**Finding a crystal with the right density among crystals that contain titanium**

Let's find a crystal among 12 crystals that contain titanium whose density is 5.91 g/cm³, within 0.20 g/cm³. We run the unnamed code with r2SCAN on one candidate at a time.

We don't have to calculate the mean atomic mass. It is already known for all candidates:

```
candidate  structure  mean atomic mass (u)
MgZr2Ti       P4/mmm                  63.7
HfTiO4         P-3m1                  48.4
Sr2HfTiO6     P4/mmm                  49.8
HfTiWC2          R3m                  86.8
Ti4AlInC2      P-6m2                  44.7
SrTiAl2O6     P4/mmm                  28.5
TiSi3O8         P2/m                  21.7
SrTiO3        P2_1/m                  36.7
TiSnO3        P2_1/m                  42.9
La2MgTiO6        R-3                  44.6
YTiSn         P4/nmm                  85.2
HfTi3CN3         R3m                  47.0
```

We can use a trend from earlier results: among crystals that contain titanium, the mean atomic mass and the density mostly rise together. So when the density should be higher, we pick a candidate whose mean atomic mass is higher.

Our first choice is HfTiWC2, and we get 11.52 g/cm³. The result exceeds the target, so a lower mean atomic mass is needed. SrTiO3 has 36.7 u and gives 3.73 g/cm³. Linearly, the last two results point to a mean atomic mass near 50.7 u. The closest candidate still open is Sr2HfTiO6 at 49.8 u, which gives 6.39 g/cm³. From the last two results, a straight line says we need a mean atomic mass of roughly 47.4 u. Among the remaining crystals, HfTi3CN3 is nearest with 47.0 u. Its result is 7.64 g/cm³. With HfTi3CN3 we actually got further from the target, which the rule of thumb didn't predict. Clearly the mean atomic mass doesn't decide everything. To bring the value down, TiSnO3 is taken next, with a lower mean atomic mass of 42.9 u. It gives 4.91 g/cm³. A straight line through the two latest results crosses the target at a mean atomic mass of about 44.4 u. So we pick La2MgTiO6, with 44.6 u, and get 6.10 g/cm³. That matches the target of 5.91 g/cm³, and we can stop after six runs.